I want the transverse strain of NbB2 (P6/mmm) to come to -0.28 %, within 0.03 %, and I search for the strain along [0001] under uniaxial stress that achieves this with rev-vdW-DF2 calculations in CP2K. I can only run the calculations at -1, -0.5, +0.5 and +1 %, so the answer must be picked from these settings.

My first run, at -1 %, gives 0.27 %. With the value too high, I look at what we know: a crystal that is stretched in one direction usually shrinks across it. This points me to -0.5 %, and that run gives 0.13 %. Drawing a straight line through the last two results, I expect the target near +0.96 %. I run the closest available setting, +1 %, and get -0.27 %. This is within the tolerance of the target, so I stop here after three runs.

Here are all of these runs in one table, in the order I carried them out.

| strain (%) | transverse strain (%) |
|---|---|
| -1 | 0.27 |
| -0.5 | 0.13 |
| 1 | -0.27 |